### A crystal with the wanted effective hole mass among crystals that contain nitrogen

You want to know which of 9 crystals that contain nitrogen comes to an effective hole mass of 0.530 mₑ, give or take 0.030 mₑ. I work through them one at a time with TM in VASP 6.6.1. The band gap of each candidate is known from earlier calculations and appears in the table below.

| candidate | structure | band gap (eV) |
|---|---|---|
| Sc2AlInN4 | Cmmm | 1.00 |
| YSc2InN4 | Cmmm | 0.83 |
| ScAl5N6 | P3m1 | 2.92 |
| MgCN2 | R-3m | 3.79 |
| ScGa5N6 | P3m1 | 1.96 |
| AlN | wurtzite | 4.29 |
| ScIn2N3 | Immm | 0.86 |
| B2PN | P-4m2 | 0.38 |
| InSiCN | P3m1 | 1.58 |

For crystals that contain nitrogen, earlier results show the band gap and the effective hole mass mostly rising together. I use this to pick the next candidate.

The first candidate is ScAl5N6, with an effective hole mass of 1.392 mₑ. Since the result lies above the target, I pick B2PN, whose band gap is smaller at 0.38 eV. It gives 0.264 mₑ. Going by a straight line through the last two results, the target lies near a band gap of 0.98 eV. The closest remaining candidate is Sc2AlInN4, at 1.00 eV, which gives 0.300 mₑ. The result falls short, so a crystal with a larger band gap comes next. For ScGa5N6 (1.96 eV) I get 0.531 mₑ. This meets the target 0.530 mₑ within the tolerance, and the search ends with this crystal.